Screening crystals of two elements by band gap

Which of 11 crystals of two elements has a band gap of 2.23 eV, within 0.10 eV? The band gap is calculated for one candidate at a time with MGGAC in VASP 6.6.1. Before these calculations, the structures had been relaxed with r2SCAN, which is a different method.

Below, the candidates are listed together with their mean atomic mass, which is known beforehand.

```
candidate    structure  mean atomic mass (u)
Si7C             P-4m2                    26
Pd3Se2             R32                    95
CuAg3           I4/mmm                    97
BaGe2        CdI2 type                    94
CuPd3           I4/mmm                    96
Ga3Cu2           P-3m1                    67
InSb       zinc blende                   118
MgC2          P4_2/mnm                    16
Ge3P4            P-43m                    49
SiC             P6_3mc                    20
Al3Cu2           P-3m1                    42
```

For crystals of two elements, earlier results give a useful rule: when the mean atomic mass is higher, the band gap is mostly smaller. The choice below follows this rule. First, Al3Cu2 is calculated. The result is a band gap of 0.00 eV. The result is below the target. The next choice is a crystal with a lower mean atomic mass: MgC2, at 16 u. It gives 3.25 eV. Linear estimate from the last two results: mean atomic mass about 24 u. The nearest remaining candidate, Si7C at 26 u, gives 0.26 eV. Linear estimate: a mean atomic mass of about 19 u. Nearest candidate left: SiC, with 20 u. Result: 2.77 eV. No crystal was found. To see why the search stops, compare two facts. First, the results so far and the search rule require a mean atomic mass between 20 u and 26 u. Second, none of the candidates not yet tried lies in that range. The result nearest to the range was 2.77 eV, for SiC.